Among 14 crystals of space group Pm that contain sulfur, we look for one with a mean nearest-neighbour distance of 2.63 Å, within 0.01 Å. The mean nearest-neighbour distance is calculated with PET-OMat-S in UPET 0.3.1 for one candidate after another.

We start from the mean atomic mass of the candidates, known in advance and given in the following table.

| candidate | mean atomic mass (u) |
|---|---|
| Pb8TeSe3S4 | 134.4 |
| Zn2Hg2TeSeS2 | 100.3 |
| Al2GaTe2S2 | 63.3 |
| BaSr7Zn4S12 | 58.2 |
| MgMnCu4Si2S8 | 40.4 |
| LiSbSeS | 59.9 |
| Cd4SeS3 | 78.1 |
| MgCd5Te3S3 | 88.8 |
| MgCd2HgSe2S2 | 84.0 |
| Cd4Te2SeS | 102.0 |
| FeGe3Te2SeS | 80.0 |
| Zn2Pb2Se3S | 101.8 |
| Cu3AgAs4S4 | 60.5 |
| ZnCd5Se5S | 87.9 |

For crystals of space group Pm that contain sulfur, earlier results suggest that mean atomic mass and mean nearest-neighbour distance mostly rise together. A candidate with a higher mean atomic mass is therefore likely to have a larger mean nearest-neighbour distance, and we choose accordingly.

Our first candidate, MgCd2HgSe2S2, has a mean nearest-neighbour distance of 2.56 Å.

This is too low, so we turn to a crystal with a higher mean atomic mass: MgCd5Te3S3, whose mean atomic mass is 88.8 u. It gives 2.63 Å.

The search is finished, since this crystal comes close enough to 2.63 Å. It took two runs.